### Finding the number of layers that gives SnO (P4/nmm) a set ionisation energy

Task: find the number of layers at which the ionisation energy of SnO (P4/nmm) reaches 4.574 eV within 0.060 eV, using PBEsol+D3(BJ) calculations in Quantum ESPRESSO. Each structure was first relaxed with PBE+D3(BJ). Only the settings 1, 2, 3 and 5 layers are available for runs.

The run at 3 layers comes out at 4.354 eV. Too low, but which way to go is not yet known. At 2 layers: 4.585 eV. The target of 4.574 eV is met within the tolerance, and the search stops here.